To identify which of 10 crystals of 5 elements reaches an effective hole mass of 0.29 mₑ, within 0.06 mₑ, the candidates are calculated in turn with PBE in the unnamed code. Earlier calculations give the following values of the band gap for the candidates.

| candidate | structure | band gap (eV) |
|---|---|---|
| Zn3HgTe2SeS | Cm | 0.3 |
| Al3In3Sb2As3P | P31m | 0.3 |
| BaHfTiSnO6 | F-43m | 2.4 |
| MgZn5Al3GaO12 | Cm | 1.7 |
| MgZn4HgSe2S4 | Cm | 1.0 |
| Zn6Be4Te6SeS3 | Pm | 0.5 |
| Ba2Cd2BiAsF2 | P2_1/m | 0.4 |
| Mg3Zn2HgSe2S4 | Cm | 1.3 |
| ZrHf2Ti4SnO16 | C2 | 2.8 |
| Zn2AlGaIn2O8 | R3m | 1.4 |

For crystals of 5 elements, a larger band gap has mostly been found together with a larger effective hole mass. The next candidate is chosen on this basis.

As the first candidate, ZrHf2Ti4SnO16 is calculated, and its effective hole mass comes out as 2.31 mₑ. As the value is too high, Ba2Cd2BiAsF2 is calculated next, its band gap being smaller at 0.4 eV. The result is 0.27 mₑ. The crystal sought is thus found after two runs.